Finding the right strain along [001] under uniaxial stress for a chosen minimum optical phonon frequency in Bi2SeO2 (I4/mmm)

For Bi2SeO2 (I4/mmm), the aim is a minimum optical phonon frequency of 45.9 cm⁻¹, within 0.6 cm⁻¹. The question is what strain along [001] under uniaxial stress gets there, and PBE+D3(BJ) calculations in CP2K answer it. Runs are possible at 0, +1.5, +3 and +4.5 %, and at no other settings.

The first run, at +1.5 %, gives 48.8 cm⁻¹.

This lies above the target. A second run at 0 % is needed to find the direction, and it gives 51.1 cm⁻¹.

Drawing a straight line through the last two results points to roughly +3.4 %. The closest setting on offer, +3 %, yields 46.0 cm⁻¹.

Close enough: the search is complete.

Here are all of those runs side by side, in the order in which they were carried out.

| strain (%) | min. optical phonon at Γ (cm⁻¹) |
|---|---|
| 1.5 | 48.8 |
| 0 | 51.1 |
| 3 | 46.0 |